The search covers 13 crystals that contain lithium and looks for a Debye temperature of 201 K, allowing 20 K. Candidates are calculated singly with PET-MAD-S 1.6, using UPET 0.3.1. Earlier calculations already provide the volume per atom for every candidate, and these values are collected in the following table.

```
candidate,structure,volume per atom (Å³)
Cs2LiBi,Cmcm,46.2
LiPb,P4/mmm,22.3
NaLiTa2O4,P-3m1,10.2
LiInTe2,P3m1,32.8
LiSb,P4/mmm,21.6
LiAl,Fd-3m,15.9
Cs3RbLi2In2I12,R3m,41.2
Li2AlGaTe4,I-4,30.0
Li4GeCS6,Cm,20.0
Na2LiAs3S6,P2/m,18.2
Li3Os4Si3,C2/m,12.1
Li4AgCl5,I4/mmm,18.3
NaLiBr2,P4/mmm,23.7
```

In earlier results for crystals that contain lithium, crystals whose volume per atom is larger mostly have a Debye temperature that is lower, which serves as a guide for the selection.

The first calculation, for LiAl, yields 605 K. This is too high, so the next candidate should have a larger volume per atom. The choice is Cs3RbLi2In2I12, whose volume per atom is 41.2 Å³, and it gives 114 K. From the last two points, a linear estimate suggests a volume per atom of roughly 36.7 Å³. The candidate nearest to this is LiInTe2, with 32.8 Å³, and its result is 143 K. A straight line through the last two results puts the target at a volume per atom of about 16.0 Å³. Of the remaining candidates, Na2LiAs3S6 comes closest with 18.2 Å³, and it gives 404 K. A linear estimate based on the last two results points to a volume per atom of about 29.6 Å³, so Li2AlGaTe4, whose volume per atom of 30.0 Å³ is nearest among those left, is calculated next. It gives 194 K. With this value the crystal meets the requirement, and no further candidates need to be calculated.